We want the pressure at which NbWMo (P3m1) has a volume per atom of 16.161 Å³, give or take 0.020 Å³. To find it we run r2SCAN calculations with VASP. We're limited here, because the only settings available for a run are 0, 2, 4 and 6 GPa.

The first run is at 0 GPa, and it comes out at 16.420 Å³. The value so far is too high, and since pressure lowers the volume per atom, the next setting to try is 4 GPa, which gives 16.174 Å³. This lands close enough to 16.161 Å³, so we are done after two runs.